**Molybdenum vacancies in crystals that contain sulfur: search by defect formation energy**

Which of the 13 molybdenum vacancies in crystals that contain sulfur has a defect formation energy of 6.250 eV, to within 0.070 eV? Calculations with PET-OMat-S+D3(BJ) in UPET answer this, taking one candidate at a time. The table lists the maximum shift of a host atom of each candidate as obtained in earlier calculations.

```
candidate   crystal structure                                                                defect  max. shift of a host atom (Å)
Mo4TeSeS6                  Cm                            Mo vacancy (site 4 of 4), cell of 23 atoms                          0.358
MoSeS                      Cm                            Mo vacancy (site 2 of 3), cell of 26 atoms                          0.121
Mo4TeSe4S3                 Pm             Mo vacancy (next to 3 S, 2 Se and 1 Te), cell of 23 atoms                          0.497
WMoSe3S                  P3m1  Mo vacancy, −2% biaxial strain in the (0001) plane, cell of 23 atoms                          0.071
WMo3Se2S6               P-6m2                            Mo vacancy (site 2 of 2), cell of 35 atoms                          0.072
Mo4SeS7                  P3m1                            Mo vacancy (site 3 of 4), cell of 47 atoms                          0.164
WMo3S8                   Pmm2                            Mo vacancy (site 3 of 3), cell of 23 atoms                          0.030
WMoS4                   P-6m2                                          Mo vacancy, cell of 23 atoms                          0.030
WMo3Se6S2                  Cm                            Mo vacancy (site 3 of 3), cell of 23 atoms                          0.242
W2Mo2Se3S5               P3m1                            Mo vacancy (site 1 of 2), cell of 35 atoms                          0.100
Mo2Se3S                  Imm2                   Mo vacancy (next to 2 S and 4 Se), cell of 23 atoms                          0.098
Mo4Se7S                  P3m1                            Mo vacancy (site 1 of 4), cell of 35 atoms                          0.188
Mo2TeSeS2                P3m1                            Mo vacancy (next to 6 S), cell of 23 atoms                          0.063
```

For molybdenum vacancies in crystals that contain sulfur, earlier results indicate that the defect formation energy is mostly lower where the maximum shift of a host atom is larger. The search uses this as a guide.

Starting with the Mo vacancy in WMoS4, the calculated defect formation energy is 6.640 eV. Since the value lies above the target, the Mo vacancy in W2Mo2Se3S5 is chosen for its larger maximum shift of a host atom of 0.100 Å. It yields 6.247 eV. This crystal is the one sought, and the search ends after two runs.